We look for the biaxial strain in the (010) plane that gives WMoN2 (Pmm2) a Fermi velocity of 5.41 ×10⁵ m/s, within 0.01 ×10⁵ m/s. Each run is a PBE calculation in CP2K 2026.2. The available settings are -1, -0.5, 0, +0.5 and +1 %. No other values can be used.

At 0 %, the first run gives 5.36 ×10⁵ m/s. This falls short of the target. One point is not enough to choose a direction. At +1 % we get 5.26 ×10⁵ m/s. We draw a straight line through the last two results. It meets the target at about -0.50 %. We run at -0.5 %, the closest setting we have, and get 5.41 ×10⁵ m/s. That meets the target of 5.41 ×10⁵ m/s. No more runs are needed.